At what volume per atom does Ag (Pm-3m) have a pressure of -3.4 GPa, to within 0.4 GPa? I find out with calculations in the unnamed code, using revPBE. Calculations can be done at 19.029, 20.759, 22.488, 23.353 and 24.218 Å³ and at no other settings.

Beginning with 22.488 Å³, I get -2.0 GPa. Because a smaller volume means a higher pressure, a value that is too high tells me which side to search. I choose 24.218 Å³ and obtain -4.6 GPa. A straight line through the last two runs reaches the target at about 23.42 Å³. The nearest setting available is 23.353 Å³, which gives -3.5 GPa. With this value inside the tolerance, the search is complete after three runs.